### Searching crystals of four elements for a target net spin moment per atom

Which of these 14 crystals of four elements has a net spin moment per atom of 0.98 μB, within 0.04 μB? I calculate the net spin moment per atom one candidate at a time, with PBE in FLEUR.

From previous calculations, the candidates have the following densities of states near the Fermi level:

| candidate | structure | DOS within 0.2 eV of the Fermi level (states/eV per atom) |
|---|---|---|
| Sr2MnReBi4 | I-4m2 | 0.556 |
| FeCoNiRe | Pmmm | 1.286 |
| FeNiPdPt | Cmmm | 1.017 |
| Fe5Co2Ni2Pd | P4/mmm | 1.145 |
| Mg2Mn6CN | P4/mmm | 0.956 |
| RbVCuN2 | P-4m2 | 0.362 |
| CoNi3Ag2Sn2 | Pm | 0.789 |
| MnNi4Pt2Ru | Pmm2 | 1.264 |
| MnCoNi4Pt2 | Pmm2 | 1.122 |
| Sr2ZnReO6 | Fm-3m | 0.412 |
| ScV2IN2 | P-6m2 | 0.762 |
| FeRuBi2O6 | R3 | 0.461 |
| MnZnAlCu | P4mm | 0.432 |
| MgZnFeNi | Pmm2 | 0.575 |

Earlier results for crystals of four elements show that those with a higher density of states near the Fermi level mostly have a larger net spin moment per atom. I use this to choose candidates.

Starting with FeNiPdPt: 1.06 μB. Too high. Moving to a lower density of states near the Fermi level, the next choice is Mg2Mn6CN (0.956 states/eV per atom), which yields 0.98 μB. This crystal meets the target. Done after two runs.